A sequence of runs with PBEsol in Quantum ESPRESSO 7.5 is carried out to identify the biaxial strain in the (001) plane at which the strain normal to the plane of Ba2MnCdO4 (P4/mmm) equals -1.400 % within 0.200 %. The settings considered here are restricted to -2.4, -1.2, +1.2 and +2.4 %.

An initial run is made at -1.2 % and results in 1.198 %. It is known that a crystal that is stretched in a plane usually gets thinner across it. With the current value too high, the calculation was therefore repeated at +2.4 %, which yielded -1.998 %.

A straight line through the last two runs reaches the target at about +1.7 %. The nearest available setting, +1.2 %, gives -1.039 %. The target of -1.400 % lies between the results for the neighbouring settings +1.2 % and +2.4 %, but neither result falls within the tolerance. The closest is +1.2 %, with -1.039 %. Linear interpolation between the two results places the target at about +1.7 %.